Target: a band gap of 1.280 eV, within 0.100 eV. The candidates are 13 crystals of 5 elements. Their band gap is calculated one by one with PBE in VASP.

The formation energy of every candidate is known from earlier calculations. It is listed below.

| candidate | formation energy (eV/atom) |
|---|---|
| ScZn2Al2InO8 (Pm) | -2.38 |
| SrHfTiPbO6 (F-43m) | -2.85 |
| Mn2Cu4SiGeS8 (Pm) | -0.46 |
| Al3BSbAs2P (Amm2) | -0.23 |
| Al2Ga3InSb4As2 (Cm) | -0.19 |
| AlGaCo2Cu2As2 (P2_1) | -0.15 |
| BaTeCNCl (P2_1/m) | -0.94 |
| LaNbAlPbO6 (F-43m) | -2.57 |
| TiAl8Co4NiPt2 (Imm2) | -0.62 |
| ZnAgP2HO7 (P-1) | -1.70 |
| Ag10P2S8ICl3 (Cm) | -0.27 |
| Al5GaIn6As2P10 (P1) | -0.38 |
| KNaLa2Ti4O12 (Imm2) | -3.06 |

Earlier results cover crystals of 5 elements. In them, a smaller band gap usually accompanies a higher formation energy. That trend guides which candidate comes next.

The opening candidate is SrHfTiPbO6, with a result of 2.526 eV.

This lies above the target. The search moves to a higher formation energy. The candidate is ZnAgP2HO7 (-1.70 eV/atom), and it gives 2.604 eV.

With ZnAgP2HO7, the result drifted away from the target. So the formation energy is only a rough guide. The search goes on. We need a lower result, so we take Ag10P2S8ICl3, with a higher formation energy of -0.27 eV/atom. The calculation gives 1.272 eV.

The match is found. The search ends here, after three runs.